# Finding the biaxial strain in the (001) plane that gives LiAl2Rh (Heusler) the wanted density

So, for LiAl2Rh (Heusler), we're looking for the biaxial strain in the (001) plane where the density comes out at 5.00 g/cm³, within 0.01 g/cm³. Each run is a PBEsol calculation in GPAW 26.7.0. Our options for the calculation are -1, 0, +1 and +2 %. Any answer has to be one of these.

Our first run is at 0 %, and it returns 5.03 g/cm³. With the value too high, and given that stretching a crystal usually lowers its density, the next setting to try is +1 %. It gives 5.00 g/cm³. That is within the tolerance, so we stop.